A target density among crystals of three elements

Among 10 crystals of three elements, one with a density within 0.300 g/cm³ of 9.776 g/cm³ is sought. Calculations with PET-MAD-S 1.6 in UPET are run for one candidate at a time. Known values of mean atomic mass for all candidates are listed here.

```
candidate  structure  mean atomic mass (u)
Hf5C2N3         R-3m                 95.85
HfTiN2          C2/m                 63.59
NaAsF4          Cmmm                 28.98
YAl3N4            Cm                 28.23
NbMo2N3     P6_3/mmc                 54.47
In3SbP2         P3m1                 88.03
HfTiGe2         Pmma                 92.90
Al2PtRu       P4/mmm                 87.53
NiPdSi2         P4mm                 55.32
CuAgBr2        P-4m2                 82.81
```

Among crystals of three elements, a higher mean atomic mass has mostly gone with a higher density in earlier results, and the search uses this as a guide.

A first calculation for NbMo2N3 yields a density of 8.798 g/cm³. The result falls short of the target. Moving to a higher mean atomic mass, the next candidate is HfTiN2 (63.59 u), which gives 9.886 g/cm³. This is the crystal that was looked for, so the search ends here.